## Platinum-doped crystals: identification of a crystal with a target change in volume per atom

Which of 10 platinum-doped crystals has a change in volume per atom of 1.136 % within 0.070 %? Candidates are calculated one after the other with PET-OMAD-S in UPET 0.3.1.

Values of distance to the site's neighbours for each candidate, from earlier calculations, are listed below.

\begin{tabular}{lrrr}
\hline
candidate & crystal structure & defect & mean distance to neighbours (Å) \\
\hline
NiPdSi2 & P2\_1/m & Pt-doped, cell of 32 atoms & 2.61 \\
TlBiSeS & R3m & Pt-doped, cell of 28 atoms & 2.74 \\
ZnPd & P4/mmm & Pt-doped, cell of 32 atoms & 2.71 \\
CuRh2Se4 & spinel & Pt-doped, cell of 28 atoms & 2.50 \\
GaNiPdAs & Pmn2\_1 & Pt-doped, cell of 32 atoms & 2.67 \\
VCr & CsCl type & Pt-doped, cell of 32 atoms & 2.57 \\
SrCaCu2Sb2 & P-3m1 & Pt-doped, cell of 24 atoms & 2.63 \\
Ag & fcc & Pt-doped, cell of 27 atoms & 2.85 \\
ScCu2 & I4/mmm & Pt-doped, cell of 27 atoms & 2.72 \\
LuCu5 & F-43m & Pt-doped, cell of 24 atoms & 2.53 \\
\hline
\end{tabular}

For platinum-doped crystals, earlier results indicate that a larger distance to the site's neighbours mostly goes with a smaller change in volume per atom. The next candidate is chosen on this basis.

1. First run: Pt-doped Ag, with a change in volume per atom of -0.494 %.
2. Too low. Moving to a smaller distance to the site's neighbours, the next run is Pt-doped ZnPd (distance to the site's neighbours 2.71 Å), with a result of 0.122 %.
3. The result falls short of the target. The next candidate has a smaller distance to the site's neighbours: Pt-doped NiPdSi2 (2.61 Å), which gives 0.141 %.
4. Since the value is below the target, Pt-doped LuCu5 is chosen next for its smaller distance to the site's neighbours of 2.53 Å. It yields 1.601 %.
5. From a straight line through the two most recent results, the target lies at a distance to the site's neighbours of about 2.56 Å. The next run is therefore Pt-doped VCr (distance to the site's neighbours 2.57 Å), giving 1.134 %.

This meets the target of 1.136 %, so the search ends with this crystal after five runs.